The search looks among 8 crystals of space group P6/mmm that contain tin for one with a density of states near the Fermi level of 0.56 states/eV per atom ± 0.01 states/eV per atom. Candidates are calculated one by one with r2SCAN in the unnamed plane-wave code. The mean atomic mass of each candidate, known beforehand, is listed here.

| candidate | mean atomic mass (u) |
|---|---|
| Ni3CuSn2 | 80 |
| BaSn5 | 122 |
| Ni3Sn2Sb | 89 |
| FeSn | 87 |
| PtSn | 157 |
| Ni3AuSn2 | 102 |
| Mn3Ge2Sn | 71 |
| In2Ni3Sn | 87 |

The search draws on a trend seen earlier for crystals of space group P6/mmm that contain tin: a higher mean atomic mass mostly comes with a higher density of states near the Fermi level.

1. For FeSn, the first candidate, the density of states near the Fermi level comes out at 0.48 states/eV per atom.
2. The result falls short of the target. Moving to a higher mean atomic mass, we take Ni3AuSn2 (102 u), which gives 0.56 states/eV per atom.

This crystal meets the target of 0.56 states/eV per atom, and the search stops here.